# Search over pressure for a target lattice parameter c of Al4Ni2W3 (C222)

Runs with PBEsol in GPAW were carried out on Al4Ni2W3 (C222) to find the pressure that gives a lattice parameter c of 6.6196 Å, within 0.0040 Å. Only the settings 0, 2.5, 5 and 7.5 GPa are available for the runs.

A first run was made at 0 GPa, giving 6.6687 Å.

Because pressure usually shortens the lattice parameters, a value that is too high indicates on which side the next setting should lie. The run is therefore made with 5 GPa. It gives 6.6208 Å. This agrees with the target of 6.6196 Å within the tolerance. The search is therefore completed, after two runs.